Calculations with revPBE in GPAW 26.7.0, made one candidate at a time, are used to find which of 15 crystals that contain gallium reaches a minimum direct gap of 3.1 eV, within 0.1 eV. The structures used here come from an earlier relaxation with PBEsol, a different method from the one used for the values. The table below gives the mean atomic mass, already known, for each of the candidates.

| candidate | structure | mean atomic mass (u) |
|---|---|---|
| Sr2TaGaN4 | P4mm | 60.24 |
| V2AlGaSe8 | C2 | 69.20 |
| AlGa2As3 | Imm2 | 65.20 |
| GaCuO2 | P6_3/mmc | 41.32 |
| AlGaSbP | Pmm2 | 62.36 |
| Sc3GaInN5 | Cm | 38.94 |
| Ga2O3 | R-3c | 37.49 |
| Ga5As3P2 | Cm | 63.53 |
| YAl4GaN6 | Cm | 29.22 |
| Al2GaP3 | P3m1 | 36.10 |
| LuScGa2O6 | P-3m1 | 45.54 |
| MgScGa3CdO8 | R3m | 37.06 |
| Al5GaN6 | P31m | 24.06 |
| Al4GaB7N12 | P3m1 | 17.56 |
| ScAl2GaN4 | Pm | 28.08 |

Among crystals that contain gallium, a higher mean atomic mass has usually gone together with a smaller minimum direct gap. That pattern steers the search.

The first candidate is Al2GaP3, with a minimum direct gap of 2.2 eV. To bring the value up, the next choice has a lower mean atomic mass: Al5GaN6, at 24.06 u, giving 3.8 eV. Joining the last two results with a straight line gives a mean atomic mass of about 29.33 u for the target, and among the remaining crystals YAl4GaN6 (29.22 u) lies nearest. Its result is 3.0 eV. This is the crystal being sought, so the search ends here.